Strain along [100] under uniaxial stress as a means of setting the band gap of Mg2ZnCdSe4 (Pm)

The aim is to identify the strain along [100] under uniaxial stress for which Mg2ZnCdSe4 (Pm) exhibits a band gap of 1.747 eV within 0.009 eV. The calculations employ revPBE as implemented in SIESTA. Runs could be performed exclusively at -2, -1, 0, +1 and +2 %, and no intermediate settings were considered.

A first calculation is made at +2 %, giving 1.600 eV. A result that is too low at the outermost setting leaves only one direction open. The subsequent run therefore used +1 %, for which the value was 1.654 eV.

A linear estimate from the last two runs gives about -0.7 %. The nearest setting that can be used is -1 %, yielding 1.749 eV. With this result inside the tolerance, the search is complete after three runs in total.

A summary of all runs, arranged in the order in which they were made, is provided below.

| strain (%) | band gap (eV) |
|---|---|
| 2 | 1.600 |
| 1 | 1.654 |
| -1 | 1.749 |